Target: a volume per atom of 10.97 Å³, within 0.10 Å³. Candidates: 10 crystals of space group Cm that contain nickel. Method: SevenNet-0 in SevenNet, one calculation at a time. Candidates and their known mean atomic mass:

| candidate | mean atomic mass (u) |
|---|---|
| Ni8Si7Ge | 46.17 |
| MnFeNi | 56.49 |
| FeNi3B4 | 34.40 |
| NiCu2Ag | 73.41 |
| Fe2Co3Ni | 57.86 |
| CoNi4Pt3Si8 | 68.98 |
| Hf2TaNi2Si3 | 92.45 |
| MnFe4Ni11 | 57.75 |
| NiCu3Pt2 | 106.58 |
| Ni2Pt4IrRuSi8 | 88.48 |

Earlier results for crystals of space group Cm that contain nickel show a trend. Those with a higher mean atomic mass mostly have a larger volume per atom. This guides the choice.

1. The search begins with FeNi3B4, whose volume per atom is 8.05 Å³.
2. Since the result is too low, the next candidate has a higher mean atomic mass. This is CoNi4Pt3Si8, with 68.98 u. Its result: 13.38 Å³.
3. The last two results define a straight line. It meets the target near a mean atomic mass of 53.34 u. Closest left: MnFeNi, at 56.49 u, giving 10.65 Å³.
4. By a linear estimate the target lies at a mean atomic mass near 57.95 u. Among those left, Fe2Co3Ni is closest (57.86 u). Its result: 10.90 Å³.

The tolerance is met, so this is the crystal we wanted.